We have 12 crystals of two elements, and we want the one whose band gap comes to 1.713 eV, give or take 0.200 eV. Each candidate gets its own PBE0 calculation in the unnamed plane-wave code. One thing to keep in mind is that the structures were relaxed with PBE before these calculations were done.

To guide the choice we have the mean atomic mass for all candidates, as listed here.

| candidate | mean atomic mass (u) |
|---|---|
| InP (zinc blende) | 73 |
| MnS (R-3m) | 43 |
| SnO2 (rutile) | 50 |
| SnC (P6_3mc) | 65 |
| BN (zinc blende) | 12 |
| Sc2O3 (Ia-3) | 28 |
| MnSe (NiAs type) | 67 |
| HgS (P6_3mc) | 116 |
| Gd2O3 (Ia-3) | 72 |
| SiSn (R3m) | 73 |
| MnO (R-3m) | 35 |
| GeC (R-3m) | 42 |

For crystals of two elements, earlier results suggest that a higher mean atomic mass mostly goes with a smaller band gap. That tells us which candidate to try.

Our first choice is BN, and we get 6.540 eV. The result exceeds the target, so a higher mean atomic mass is needed. InP has 73 u and gives 1.767 eV. So this crystal is the one we wanted, and we are done.